Among 10 crystals of space group P3m1, the one with a minimum direct gap of 0.7 eV, within 0.1 eV, was sought. The minimum direct gap was calculated for one candidate at a time with PBE in SIESTA. The geometries were taken from an earlier relaxation with PBEsol. The mean atomic mass of each candidate is already known and is listed below.

```
candidate   mean atomic mass (u)
HfSi2GeO8                     36
Zn5CdTe5Se                    96
YSc2Ga3N6                     39
HfSi3C4                       39
MgZn2CdO4                     41
TiSi4C5                       22
GaAl3N4                       26
AlB2N3                        15
Ga3AlN4                       37
Sc3AlIn2N6                    40
```

For crystals of space group P3m1, earlier results indicate that the minimum direct gap is mostly smaller where the mean atomic mass is higher. This was taken into account when the candidates were chosen.

First, YSc2Ga3N6 was calculated, yielding a minimum direct gap of 1.3 eV. The target having been exceeded, MgZn2CdO4 was chosen for its higher mean atomic mass of 41 u. Its calculation gave 0.6 eV. This crystal is thus the one that was looked for, and no further candidates were calculated.